### Tuning the volume per atom of MgGeN2 (Pna2_1) by share of Ge replaced by Si

The aim is to find the share of Ge replaced by Si that gives MgGeN2 (Pna2_1) a volume per atom of 10.88 Å³, to within 0.06 Å³. Runs with PBEsol in VASP 6.6.1 settle the question. Runs are available only at the following settings: 0, 25, 50, 75 and 100 %.

A first run at 25 % yields 11.48 Å³. Too high so far. To find out which way to move, a second run is done at 75 %, with a result of 10.92 Å³. The result lies within the tolerance, and the search is finished.